Which thickness of a film with (11-20) faces gives AlH3 (R-3c) the wanted band gap

Aim: find the thickness of a film with (11-20) faces at which AlH3 (R-3c) has a band gap of 2.620 eV, within 0.050 eV. Calculations with r2SCAN in VASP. The crystal structures were relaxed beforehand with PBEsol. Only the following settings are open for runs: 4.4, 6.6, 8.8 and 11 Å.

At 6.6 Å the first run gives 2.870 eV. With the value too high and only one run so far, the next run is at 8.8 Å. It gives 2.779 eV. Still short of the target. Next run further on, at 11 Å: 2.632 eV. That meets the target 2.620 eV within tolerance. Search stopped after three runs.